The aim is to find, among 13 films with (001) faces, a crystal whose electron affinity is 4.2 eV to within 0.2 eV. Candidates were calculated one after another using PBE+D3(BJ) in CP2K. The crystal structures used here had previously been relaxed with PBEsol. The following table lists the band gap of each candidate, taken from earlier calculations.

| candidate | crystal structure | film | band gap (eV) |
|---|---|---|---|
| Ge3Sn(001) | C2/m | 7.2 Å, H-capped | 1.068 |
| SrH2(001) | – | 14 Å, H at the surface | 3.023 |
| Sr4H7Br(001) | – | 14 Å, Br at the surface | 3.270 |
| LiAgF4(001) | P2_1/c | 12.1 Å | 0.684 |
| Al2O3(001) | C2/m | 21.9 Å | 2.904 |
| Ge2SnO6(001) | C2/c | 8.0 Å | 0.982 |
| Sr4H7F(001) | – | 14 Å, F at the surface | 3.136 |
| SiGeO4(001) | P2_1/c | 7.0 Å | 2.876 |
| LuGaO3(001) | C2/m | 6.0 Å | 2.023 |
| Sn(001) | diamond | 9.8 Å, H-capped | 0.787 |
| Mg3Zn2O5(001) | Immm | 22.5 Å | 1.404 |
| Sr4H7Cl(001) | – | 14 Å, Cl at the surface | 3.255 |
| Cd2P3I(001) | C2/c | 7.4 Å | 0.240 |

Among films with (001) faces, a larger band gap has in earlier results mostly gone together with a smaller electron affinity, and the search makes use of this.

The search begins with LiAgF4(001), which gives 8.0 eV. The next candidate is SrH2(001), selected for its larger band gap of 3.023 eV, since the previous value was too high. Its result is 1.2 eV. The last two results define a straight line. It reaches the target at a band gap of about 1.991 eV. Among those left, LuGaO3(001) is closest, at 2.023 eV, and gives 4.4 eV. The result falls within the tolerance, so this crystal is the one that was looked for, and the search ends after three runs.